We searched 14 crystals that contain nitrogen for a crystal whose band gap equals 4.20 eV to within 0.20 eV, calculating one candidate at a time with HSE06 in VASP. These calculations were performed on structures previously relaxed with PBE. For all candidates, the mean atomic mass had been determined previously. The values are listed below.

\begin{tabular}{lrr}
\hline
candidate & structure & mean atomic mass (u) \\
\hline
SnPN3 & Amm2 & 38 \\
Ge2SiN4 & P2\_1/m & 33 \\
YAl2InN4 & P-42m & 39 \\
Al3InN4 & Cmmm & 31 \\
Al3As2N & I-4m2 & 41 \\
Y2GaInN4 & Cm & 52 \\
ZrHf3N4 & Pm-3m & 85 \\
Pt2NCl & P4\_2 & 110 \\
Al6Sb4AsN & P3m1 & 61 \\
Al2GaAs2N & P3m1 & 48 \\
ScGaIn2N4 & Cmmm & 50 \\
TaNbN2 & P-6 & 75 \\
La4Se3N2 & Pnnm & 91 \\
Cs2CdFeGe6N6 & Fm-3m & 60 \\
\hline
\end{tabular}

The choice was guided by earlier results for crystals that contain nitrogen, in which a higher mean atomic mass mostly went with a smaller band gap.

The initial candidate, Cs2CdFeGe6N6, gave a band gap of 2.78 eV. As the last result was too low, the search moved to a lower mean atomic mass and took SnPN3 (38 u), giving 2.66 eV. For SnPN3, the value moved away from the target in spite of the rule of thumb. Other factors besides the mean atomic mass evidently played a role, and further candidates were calculated. The next candidate, Al3InN4, was chosen for its lower mean atomic mass of 31 u, because the previous value was too low. It gave 4.19 eV. This crystal met the requirement, and the search ended after three runs.